Which of 12 films with (11-20) faces has a surface energy of 1.62 J/m², within 0.10 J/m²? We calculate the surface energy for one candidate at a time with PET-OMat-S in UPET.

Earlier calculations give the mean nearest-neighbour distance of each candidate, as listed below.

| candidate | crystal structure | film | mean nearest-neighbour distance (Å) |
|---|---|---|---|
| AlWCN(11-20) | P3m1 | 6.2 Å | 1.914 |
| Y2Pt2BiSb(11-20) | R3m | 7.1 Å | 2.799 |
| Hf3NbC4(11-20) | R-3m | 8.1 Å | 2.197 |
| Al2Ga2AsP3(11-20) | R3m | 5.9 Å | 2.370 |
| RuMo(11-20) | WC type | 8.2 Å | 2.607 |
| InAs(11-20) | wurtzite | 8.6 Å | 2.654 |
| TaSi3C4(11-20) | P3m1 | 7.8 Å | 1.869 |
| ScInSe3(11-20) | P6_3/mmc | 4.3 Å | 2.620 |
| TiNiSi4(11-20) | R-3m | 5.5 Å | 2.352 |
| NiPd(11-20) | WC type | 8.1 Å | 2.488 |
| ZrTaC2(11-20) | R-3m | 8.0 Å | 2.179 |
| Hg2TeSe(11-20) | P3m1 | 4.6 Å | 2.660 |

For films with (11-20) faces, a larger mean nearest-neighbour distance has mostly gone along with a lower surface energy in earlier results. That trend guides which candidate to try.

1. First up is Hf3NbC4(11-20), which gives 3.25 J/m².
2. Since the result is above the target, the next candidate should have a larger mean nearest-neighbour distance. We pick InAs(11-20) (2.654 Å), which gives 0.39 J/m².
3. A linear estimate through the two most recent results gives a mean nearest-neighbour distance of about 2.457 Å. Of the candidates still available, NiPd(11-20) lies nearest at 2.488 Å, and its result is 1.61 J/m².

This crystal fits the target of 1.62 J/m², which ends the search.